This entry seeks, among 16 crystals of space group P3m1, one with a maximum zone-centre phonon frequency without LO shift of 493 cm⁻¹, within 20 cm⁻¹. The maximum zone-centre phonon frequency without LO shift is calculated for one candidate at a time with PBEsol in the unnamed plane-wave code.

Known values of the bulk modulus from earlier calculations are collected for all candidates here.

| candidate | bulk modulus (GPa) |
|---|---|
| ZrHfCO | 218.4 |
| Si11Ge | 91.7 |
| Al5GaN6 | 199.1 |
| HfAl2W3C2 | 202.5 |
| MgCd3Se2S2 | 54.9 |
| AlGa5As2P4 | 73.2 |
| Zn4SeS3 | 74.7 |
| HfWMoC3 | 330.3 |
| Al3Ga2InP6 | 81.9 |
| ScAl2InN4 | 164.6 |
| Ge7C | 77.8 |
| NbWC | 282.1 |
| MgZn2O3 | 135.4 |
| Zn4Te2SeS | 58.0 |
| ZrTiMo2N4 | 311.1 |
| HfTiAsC | 165.0 |

For crystals of space group P3m1, earlier results show that the maximum zone-centre phonon frequency without LO shift is mostly higher where the bulk modulus is higher. This rule guides which candidate comes next. For MgCd3Se2S2, the first candidate, the calculation gives 346 cm⁻¹. The value is below the target. A candidate with a higher bulk modulus, MgZn2O3 at 135.4 GPa, gives 620 cm⁻¹. The last two points, taken on a straight line, suggest a bulk modulus of about 98.1 GPa. The best remaining match is Si11Ge, with 91.7 GPa, and its result is 504 cm⁻¹. The search ends here, since this crystal meets the target of 493 cm⁻¹.